Among 12 crystals of two elements, we want one whose minimum direct gap comes to 1.13 eV, within 0.20 eV. The calculations use vdW-DF2 in SIESTA 5.4.2, one candidate at a time. Keep in mind that the structures were first relaxed with PBEsol, and only then were the values calculated with another method. The table below lists the mean atomic mass of each candidate, which we already know.

| candidate | structure | mean atomic mass (u) |
|---|---|---|
| Sn3N4 | Fd-3m | 59 |
| Sc2O3 | R-3c | 28 |
| SiGe | P3m1 | 50 |
| TiO2 | P6_222 | 27 |
| HfC | P6_3mc | 95 |
| SiO2 | rutile | 20 |
| Ga2O3 | C2/m | 37 |
| GaN | wurtzite | 42 |
| Pb2O3 | Cmcm | 92 |
| SiSn | P3m1 | 73 |
| PbTe | rock salt | 167 |
| SnO2 | P6_222 | 50 |

We can use a trend seen in earlier results for crystals of two elements. Those with a higher mean atomic mass mostly have a smaller minimum direct gap, which tells us where to look.

Our first candidate, TiO2, gives 3.48 eV. Since the result is too high, the next candidate should have a higher mean atomic mass. We take Pb2O3 (92 u) and get 1.08 eV. We have found our crystal, so the search is finished.